The aim was to find the share of As replaced by Sb at which AlAs (zinc blende) attained a shear modulus of 34.90 GPa within 0.60 GPa. Calculations were performed with r2SCAN in VASP 6.6.1. Only the settings 0, 25, 50, 75 and 100 % were available for the calculations.

We started at 100 % and obtained 32.29 GPa. An extreme setting was used first, and its result was too low. This left settings on one side only. Of these, 50 % was calculated next, with a result of 37.82 GPa. A linear estimate based on the last two runs gave about 76 %, and the next calculation was made at the nearest setting, 75 %. It gave 34.89 GPa. With this value within the tolerance, the search ended.